Which of 13 crystals of space group Cmcm has a volume per atom of 11.39 Å³, within 0.60 Å³? I calculate the volume per atom with MACE-MPA-0 in MACE, one candidate at a time.

Below is the mean atomic mass of all candidates, known before the search.

```
candidate  mean atomic mass (u)
ZrPb2                       169
CdSeO4                       43
ZrHfAl6                      54
Cs2PbO3                      87
Ba4BiP                      132
CaPtO3                       57
Li4ZrO4                      20
SrCuBiS3                     76
Li4GeO4                      18
ScBiSeO2                     73
ZrCoH3                       31
Ti2As2O                      52
Lu3TaO7                      74
```

To pick candidates, I rely on what earlier results show for crystals of space group Cmcm: those with a higher mean atomic mass mostly have a larger volume per atom.

My first calculation is for Cs2PbO3, which gives 23.47 Å³. Too high. The next candidate should have a lower mean atomic mass, so I pick Li4ZrO4 (20 u), which gives 11.19 Å³. So this crystal is the one I wanted, and I stop here.